The target is a mean nearest-neighbour distance of 2.0431 Å, within 0.0100 Å, among 12 crystals of space group P3m1 that contain oxygen. Calculations with vdW-DF-cx in SIESTA were done for one candidate at a time.

The table below gives the mean atomic mass of every candidate, which was known beforehand.

```json
[
  {"candidate": "MgZn2Hg3O6", "mean atomic mass (u)": 71.07},
  {"candidate": "YAlO3", "mean atomic mass (u)": 32.78},
  {"candidate": "MgZn2Sn3O6", "mean atomic mass (u)": 50.60},
  {"candidate": "NaLiNbO2", "mean atomic mass (u)": 30.97},
  {"candidate": "MgSnO2", "mean atomic mass (u)": 43.75},
  {"candidate": "MgZn2Ge3O6", "mean atomic mass (u)": 39.08},
  {"candidate": "MgZnO2", "mean atomic mass (u)": 30.42},
  {"candidate": "Pt4Se3SO4", "mean atomic mass (u)": 92.77},
  {"candidate": "MgCoO2", "mean atomic mass (u)": 28.81},
  {"candidate": "MgZn2O3", "mean atomic mass (u)": 33.84},
  {"candidate": "PtSeO", "mean atomic mass (u)": 96.68},
  {"candidate": "LaYO3", "mean atomic mass (u)": 55.16}
]
```

For crystals of space group P3m1 that contain oxygen, earlier results suggest that a higher mean atomic mass usually goes with a larger mean nearest-neighbour distance. This trend helped to decide which candidate to try next.

I began with MgSnO2, which gives 2.0888 Å.

As this is too high, a crystal with a lower mean atomic mass was needed, and MgZn2O3, at 33.84 u, gives 1.9829 Å.

Based on a straight line through the last two results, the mean atomic mass needed is about 39.47 u. The closest remaining candidate is MgZn2Ge3O6 (39.08 u), giving 2.0410 Å.

This is close enough to 2.0431 Å to meet the tolerance, so this crystal is the one that was wanted.